Among 11 crystals of three elements, we look for one with a Young's modulus of 203 GPa within 10 GPa. SevenNet-0 calculations in SevenNet handle one candidate after the other.

Earlier calculations give the mean nearest-neighbour distance of each candidate, listed below.

```
candidate         structure  mean nearest-neighbour distance (Å)
ThCs2F6               P-62m                                 2.51
Cr2MoB12               Immm                                 1.84
Ta3V2N5               P-6m2                                 2.17
ScHfC2                 R-3m                                 2.33
ThSbTe               P4/nmm                                 3.24
Zr2TaC             P6_3/mmc                                 2.49
Sc2Ge2Te5                Cm                                 2.84
BaPbS2                 R-3m                                 3.10
TiAl2O5                Cmcm                                 1.86
ScHgF4                 R-3m                                 2.20
CsTlBr3    cubic perovskite                                 3.18
```

For crystals of three elements, earlier results link a larger mean nearest-neighbour distance to a lower Young's modulus in most cases, and the choice of the next candidate follows this trend.

Zr2TaC comes first and gives a Young's modulus of 73 GPa. Too low, so we choose TiAl2O5, whose mean nearest-neighbour distance is smaller at 1.86 Å. Its result is 220 GPa. That is too high, so the next candidate has a larger mean nearest-neighbour distance: Ta3V2N5, at 2.17 Å. It gives 206 GPa. This is the crystal the search looks for, so the search stops.